This record covers a search among 11 crystals that contain bismuth for an elastic constant C12 of 65.8 GPa within 3.0 GPa. The elastic constant C12 of each candidate was calculated individually, using MACE-MPA-0 in MACE. Values of mean nearest-neighbour distance for all candidates, taken from previous calculations, were as follows.

```
candidate     structure  mean nearest-neighbour distance (Å)
MnFeBi2O6           R-3                                2.061
ScNiBi     half-Heusler                                2.712
Sr2SnBiP2          P4mm                                2.701
AuBi4            P4/nbm                                3.061
ZnSiBi2O6            R3                                1.955
YGaBi2             P3m1                                2.872
K2TaBiO6         P4/mmm                                2.206
CuBiO3             R-3c                                1.943
CsLaBi           I4/mmm                                3.618
InAg5BiO6          P312                                2.173
KRu2BiO6         P4/mmm                                2.135
```

For crystals that contain bismuth, earlier results indicated that the elastic constant C12 was mostly lower where the mean nearest-neighbour distance was larger. The search made use of this.

The search started with YGaBi2, which gave 21.6 GPa. To bring the value up, a smaller mean nearest-neighbour distance was needed. InAg5BiO6, at 2.173 Å, was calculated and returned 57.0 GPa. Drawing a straight line through the last two points gave a mean nearest-neighbour distance of about 1.999 Å. ZnSiBi2O6, with 1.955 Å, was nearest among those left and yielded 112.6 GPa. By linear estimate, the target corresponded to a mean nearest-neighbour distance of about 2.138 Å. KRu2BiO6 was the closest remaining match at 2.135 Å and gave 102.8 GPa. The search was closed after four runs with no crystal found. The guiding rule and the results placed the required mean nearest-neighbour distance between 2.135 Å and 2.173 Å. No remaining candidate had a mean nearest-neighbour distance in that interval. The nearest value recorded was 57.0 GPa, for InAg5BiO6.